# In4SbP3 (P-43m): finding the share of P replaced by As for a given density

Problem: at which share of P replaced by As does the density of In4SbP3 (P-43m) reach 5.73 g/cm³, to within 0.03 g/cm³? This is answered by calculations with LDA in CP2K 2026.2. We may carry out runs at 0, 33.3, 66.7 and 100 % and at no intermediate or additional settings.

Run 1 at 66.7 %: 5.57 g/cm³. Too low, but the direction cannot be judged from one point. A second run at 100 % gives 5.74 g/cm³. That lies within the tolerance, and the search is complete after two runs. By interpolation, the setting for exactly 5.73 g/cm³ is about 98.0 %.